At which strain along [0001] under uniaxial stress does the band gap of Si3N4 (P31c) reach 6.73 eV, within 0.01 eV? To answer this I ran calculations with PBE0@PBE in GPAW 26.7.0. The structures were not relaxed in these calculations but had been relaxed with PBEsol before. Only the settings -0.8, 0, +0.8 and +1.6 % can be run, and no values in between.

The calculation at 0 %, the first of the series, gave 6.83 eV.
The result is too high, but a single run cannot indicate the direction. A second run at +0.8 % gave 6.93 eV.
On a straight line through the two latest runs, the target falls at about -0.80 %. The run at -0.8 %, the closest available, gave 6.73 eV.
As this is within the tolerance, no further runs were needed. The search took three runs in total.